We are looking for a crystal with a maximum atomic spin moment of 0.786 μB, within 0.030 μB, among 12 crystals that contain tin. The maximum atomic spin moment of each candidate is calculated with LDA in CP2K, one by one. The structures themselves were not relaxed in these calculations. That step had been done earlier with PBE+D3(BJ). From previous calculations, the candidates have these values of density of states near the Fermi level:

```
candidate	structure	DOS within 0.2 eV of the Fermi level (states/eV per atom)
VSn2S6	C2/m	0.4
VSnSe4	P2/m	0.6
VSnSe2S2	P3m1	0.4
VSnSeS3	P3m1	0.3
VSn2S6	P-3m1	0.3
VSnSe4	C2/m	0.6
VSnSe2S2	Pm	0.5
VSn2Te3Se3	P3m1	0.9
VSnSeS3	Cm	0.5
VSn2Se3S3	Cm	0.4
VSnSe4	P-3m1	0.5
VSn2Se3S3	P3m1	0.3
```

For crystals that contain tin, earlier results show that density of states near the Fermi level and maximum atomic spin moment tend to move in opposite directions: a higher density of states near the Fermi level mostly means a smaller maximum atomic spin moment. We use this to pick the next candidate.

First up is VSnSeS3 (P3m1), and its maximum atomic spin moment is 1.316 μB.

That is too high, so the next pick has a higher density of states near the Fermi level: VSnSeS3 (Cm), at 0.5 states/eV per atom. It gives 0.805 μB.

This is the crystal we were looking for.